**Search among crystals that contain rubidium for a crystal with a prescribed volume per atom**

The aim was to identify, among 9 crystals that contain rubidium, a crystal whose volume per atom equals 37.286 Å³ to within 1.000 Å³. Calculations at the PBE level were run with GPAW for one candidate at a time. The mean atomic mass was available for every candidate in advance and is tabulated below.

| candidate | mean atomic mass (u) |
|---|---|
| RbCuTe (P4/nmm) | 92.20 |
| RbPbI3 (cubic perovskite) | 134.67 |
| Rb2PtS2 (Immm) | 86.03 |
| Rb2PtI6 (Fm-3m) | 125.27 |
| RbGaS2 (C2/c) | 54.83 |
| Rb4PdPtF12 (R-3m) | 48.41 |
| RbBr (CsCl type) | 82.69 |
| CsRbI2 (R-3m) | 118.04 |
| Rb2InAuI6 (Fm-3m) | 124.41 |

Earlier results for crystals that contain rubidium show that those with a higher mean atomic mass mostly have a larger volume per atom. This is used to guide the choice of candidates.

Rb2InAuI6 was calculated first, yielding a volume per atom of 42.438 Å³.

Since the last result was too high, a candidate with a lower mean atomic mass was taken. For CsRbI2 (118.04 u), 56.348 Å³ was obtained.

Contrary to the rule of thumb, the result for CsRbI2 departed from the target. The mean atomic mass alone is thus insufficient as a guide, and the search was continued. A result above the target was obtained, so RbGaS2 was selected, having a lower mean atomic mass of 54.83 u. The calculation gave 30.593 Å³.

Since the last result was too low, a candidate with a higher mean atomic mass was taken. For RbBr (82.69 u), 36.988 Å³ was obtained.

This crystal is therefore the one that was sought, and the search is ended.